Which strain along [1-100] under uniaxial stress gives Te (P3_221) the wanted density

For Te (P3_221), we vary the strain along [1-100] under uniaxial stress and calculate the density with PBEsol in VASP until it meets 6.642 g/cm³, within 0.005 g/cm³. We can run calculations only at -1.6, -0.8, 0, +0.8 and +1.6 %.

A first run at 0 % returns 6.618 g/cm³.

Because stretching a crystal usually lowers its density, a result that is too low points to -0.8 % as the next setting. That run gives 6.641 g/cm³. This lies within the tolerance of the target, so the search ends here.